I ask at which pressure the band gap of MgO (rock salt) reaches 6.0 eV, within 0.1 eV, and answer this with r2SCAN calculations in the unnamed plane-wave code. I could only run calculations at 0, 5, 10 and 20 GPa, so the answer is restricted to these settings.

A first calculation at 10 GPa results in 6.3 eV.

The value so far exceeds the target. To find the right direction, I make a second run at 5 GPa and find 6.0 eV. This matches the target of 6.0 eV within the tolerance, so I stopped the search after two runs.